**Longitudinal speed of sound of PtSn3S8 (R-3m) as a function of share of S replaced by Se**

At which share of S replaced by Se does the longitudinal speed of sound of PtSn3S8 (R-3m) reach 3.108 km/s, within 0.040 km/s? Calculations with PET-OMat-S in UPET 0.3.1 answer this question. Only the following settings are available for the runs: 25, 50, 87.5 and 100 %.

The search begins at 25 %, which gives 3.758 km/s. A value that is too high, from a first run at an extreme setting, leaves settings on one side only. Next in line was 50 %, which gave 3.510 km/s. From a linear estimate through the last two runs, the target lies at about 91 %. The closest setting, 87.5 %, gives 3.135 km/s. With this, the search is complete after three runs.